The question addressed here is which pressure gives Hg4Sb (R-3m) a volume per atom of 22.8 Å³, with a tolerance of 0.1 Å³. The answer is obtained from PBEsol calculations in VASP. Runs can be carried out at 0, 1.5, 3 and 4.5 GPa only.

The search begins at 0 GPa, where the result is 24.1 Å³. At this stage the result is too high. It is known that pressure lowers the volume per atom. The search therefore moves to 3 GPa, where the calculated value is 22.9 Å³. This result is within the tolerance, and the search ends after two runs.